Out of 12 crystals that contain zinc, we look for one with a band gap of 2.541 eV, within 0.080 eV, and compute the band gap one candidate at a time with AM05 in ABINIT 10.8.3. We don't relax the structures in these runs. That step uses PBEsol, a different method, and happens first. We already know the mean atomic mass of every candidate, so we list it here:

```
candidate	structure	mean atomic mass (u)
ZnCd2S3	Cmc2_1	64
MgZn2CdSe3S	Cm	67
ZnSe	wurtzite	72
MgZnAl3GaO8	R3m	26
Zn2CdS3	P3m1	57
ZnS	wurtzite	49
MgZn2CdSeS3	Cm	55
Zn2SeS	P3m1	60
ZnSiBiSb	I2_12_12_1	106
ZnSiS3	Cc	38
ZnTe	P6_222	96
MgZnSi2S6	P1	34
```

If we look at earlier results for crystals that contain zinc, a higher mean atomic mass mostly comes with a smaller band gap. We choose the next candidate with that in mind.

We start with ZnTe, and its band gap comes out at 0.503 eV.

The result is below the target, so we go for a lower mean atomic mass. With ZnS, at 49 u, we get 2.257 eV.

We take a linear estimate through the last two results: a mean atomic mass of about 41 u. The best match left is ZnSiS3, at 38 u, which gives 2.507 eV.

That matches what we want, so this crystal is our answer.